### Selecting a crystal with a set ionisation energy from films that contain indium

Which of 15 films that contain indium has an ionisation energy of 4.9 eV, within 0.1 eV? Candidates are calculated one at a time with PBEsol in Quantum ESPRESSO 7.5. The following band gaps come from earlier calculations on the candidates.

```
candidate        crystal structure                     film  band gap (eV)
Al3InO6(100)                     –  12 Å, In at the surface          3.115
Ga3InN4(010)                    Cm                    8.2 Å          1.145
AlIn2As3(11-20)               P3m1                    8.4 Å          1.099
InAgSe2(11-20)                P3m1                    8.6 Å          0.819
Ga3InSbAs3(010)                 Cm                    6.3 Å          0.164
GaInP2(110)                  I-42d                    4.0 Å          1.751
InAs(10-10)               wurtzite                    7.4 Å          0.797
Al2GaInN4(010)                   –  12 Å, Ga at the surface          1.323
Al2GaInS6(010)                  Cm                    3.7 Å          1.416
InAuCl2(001)                     –   9 Å, Au at the surface          2.618
Ga4InSb5(11-20)                R3m                    8.8 Å          0.539
LiInO2(11-20)                 R-3m                    9.5 Å          1.585
MgGaInO4(11-20)                R3m                    6.7 Å          1.831
AlIn2P3(010)                    Cc                    6.1 Å          0.533
AlGaInN3(010)                   Cm                    9.7 Å          1.189
```

In earlier results on films that contain indium, band gaps and ionisation energies mostly rise together, a larger band gap going with a higher ionisation energy. The search relies on this. Starting with Ga4InSb5(11-20), the result is 4.6 eV. Too low. A candidate with a larger band gap is next, AlIn2As3(11-20) (1.099 eV), which gives 5.1 eV. A straight line through the last two results puts the target at a band gap of about 0.875 eV. Of the remaining candidates, InAgSe2(11-20) comes nearest (0.819 eV) and gives 5.5 eV. For InAgSe2(11-20), the result moved the wrong way despite its band gap, so the rule of thumb is not exact. The search goes on. To lower the result, InAs(10-10) is tried, with a smaller band gap of 0.797 eV. It gives 4.9 eV. The crystal therefore meets the target 4.9 eV, which completes the search.